## Search over strain along [100] under uniaxial stress for a chosen uniaxial stress of Zn3HgSe2S2 (Cm)

A uniaxial stress of 0.54 GPa, within 0.10 GPa, is targeted for Zn3HgSe2S2 (Cm) by varying the strain along [100] under uniaxial stress. All runs were made in MACE 0.3.16 with MACE-MPA-0. Calculations can be carried out at -1.5, -0.75, +0.75 and +1.5 % only.

The first run, at -0.75 %, gives -0.57 GPa.

The value so far is too low. Since more stretching needs more tensile stress, the next run uses +0.75 %, which gives 0.56 GPa.

That lies within the tolerance, and no further runs were needed.

Interpolating between the runs, a value of exactly 0.54 GPa is estimated at about +0.723 %.